I looked for the strain along [001] under uniaxial stress at which the transverse strain of Cs2MgH2F2 (I4/mmm) comes to -0.175 %, within 0.040 %, using PBEsol in VASP 6.6.1. Settings other than -3, -1.5, +1.5 and +3 % cannot be run.

I started at +3 %, which gives -0.340 %. The value so far is too low. Since a crystal that is stretched in one direction usually shrinks across it, the next run was -1.5 %, which gave 0.251 %. The linear estimate from the last two runs is about +1.7 %. The closest setting available is +1.5 %, giving -0.186 %. That is close enough to -0.175 %, so no further runs are needed.

For reference, the full list of runs, oldest first:

| strain (%) | transverse strain (%) |
|---|---|
| 3 | -0.340 |
| -1.5 | 0.251 |
| 1.5 | -0.186 |